The aim is to find the biaxial strain in the (10-10) plane giving La2O3 (P-3m1) a volume per atom of 15.9 Å³, accurate to 0.1 Å³. Each run is an LDA calculation in the unnamed code. The runs are restricted to -2.4, -1.2, 0, +1.2 and +2.4 %. No other settings can be used.

A first calculation at 0 % yields 15.5 Å³.

As stretching a crystal usually gives it more volume, and the result so far is too low, +1.2 % is tried next. It yields 15.7 Å³.

The linear estimate based on the last two results is about +2.4 %, so the next run is at +2.4 %, the nearest available setting. It gives 15.9 Å³.

That is close enough to the target of 15.9 Å³, and the search stops after three runs.